Calculations with PET-OMat-S in UPET 0.3.1 are used to find the biaxial strain in the (110) plane that brings the in-plane stress of Zr3VC4 (Pm-3m) to -10.14 GPa, within 1.00 GPa. Calculations can be done at -2, -1, +1 and +2 % and at no other setting.

At +1 %, the first run gives 4.61 GPa.

It is known that more stretching needs more tensile stress. With the current value too high, the search continues at -1 %, which yields -5.10 GPa.

By a linear estimate from the last two runs, the target lies at about -2.0 %. The next run is at -2 %, the nearest available setting, and gives -10.62 GPa.

This is within the tolerance, and the search ends.